## Crystals that contain ruthenium screened by mean nearest-neighbour distance

Starting from 9 crystals that contain ruthenium, candidates were calculated one by one with MACE-MPA-0 in MACE to find one with a mean nearest-neighbour distance of 2.398 Å, within 0.020 Å. The table below gives the known mean atomic mass of each candidate.

```
candidate         mean atomic mass (u)
HfTaNbRu3 (P4mm)                   126
Ba2TiRuO6 (Amm2)                    52
CuRu2 (I4/mcm)                      89
CuRu (P3m1)                         82
CaRu2PbO6 (R3m)                     55
Co2NiRuSi8 (R3m)                    42
RuRe (R-3m)                        144
TaCo2Ru (P4/mmm)                   100
Nb2PtRu (P4/mmm)                   120
```

For crystals that contain ruthenium, earlier results indicated that the mean nearest-neighbour distance is mostly larger where the mean atomic mass is higher. This was used to pick candidates. Co2NiRuSi8 was taken as the first candidate. Its mean nearest-neighbour distance was 2.330 Å. This was too low, so a crystal with a higher mean atomic mass came next: Ba2TiRuO6, with a mean atomic mass of 52 u. It gave 2.140 Å. For Ba2TiRuO6, the value moved the wrong way despite the rule of thumb, which showed that the mean atomic mass was not the only factor. The search was continued. Being too low, this pointed to a crystal with a higher mean atomic mass. The choice was CuRu2, with 89 u, and it gave 2.387 Å. The search ended here, since this crystal was the one being looked for.